**Determination of the pressure at which Si5Ge2C3 (Imm2) attains a specified volume per atom**

The question considered is which pressure brings the volume per atom of Si5Ge2C3 (Imm2) to 14.37 Å³, with a tolerance of 0.07 Å³. It is answered by PBE calculations in CP2K 2026.2. Results exist for the settings 0, 1.5, 3 and 6 GPa only. Intermediate settings were not computed.

A first calculation at 6 GPa gives 14.25 Å³. As pressure lowers the volume per atom, and the value obtained so far was too low, the search continued with 3 GPa. The result was 14.58 Å³. Between the adjacent settings 3 GPa and 6 GPa the result passes 14.37 Å³, but neither setting gives a value within the tolerance. The best available is 6 GPa, which gives 14.25 Å³. Interpolating linearly between the two suggests that the target would be reached near 4.9 GPa.